# How the pressure can bring HfTaC2 (P4/mmm) to a wanted Fermi velocity

In this section I look for the pressure that brings the Fermi velocity of HfTaC2 (P4/mmm) to 8.072 ×10⁵ m/s, within 0.009 ×10⁵ m/s, with calculations done in VASP at the PBE level. Only the settings 0, 5, 10, 15 and 20 GPa were available for the runs.

The search begins at 10 GPa, where the result is 8.003 ×10⁵ m/s.

As the value so far is too low and one run gives no direction, a second calculation at 20 GPa was carried out, with the result 8.097 ×10⁵ m/s.

The last two runs give a straight line that meets the target at roughly 17.3 GPa, and the run at the closest available setting, 15 GPa, gives 8.053 ×10⁵ m/s.

Neither 15 GPa nor 20 GPa meets the tolerance, although the target of 8.072 ×10⁵ m/s lies between their results and the two settings are neighbours. The closest result is 8.053 ×10⁵ m/s, from 15 GPa. Drawing a straight line between both results gives about 17.2 GPa for the target.